## Finding the biaxial strain in the (100) plane that gives Si3Ge4Sn (Cm) its desired mean nearest-neighbour distance

At which biaxial strain in the (100) plane does the mean nearest-neighbour distance of Si3Ge4Sn (Cm) reach 2.4631 Å, within 0.0020 Å? Calculations with PET-OMat-S in UPET are used to answer this question. Within this study, a crystal can be computed at -1.5, -0.75, 0, +0.75 and +1.5 % only.

An initial run is made at 0 %, and it gives 2.4539 Å.

It is well established that stretching a crystal usually moves its atoms apart. As the current result was too low, the setting +1.5 % was the sensible next choice, and it returned 2.4703 Å.

A straight line through the last two runs reaches the target at about +0.84 %. The nearest available setting is +0.75 %, which gives 2.4622 Å.

With this result inside the tolerance, the search is complete after three runs.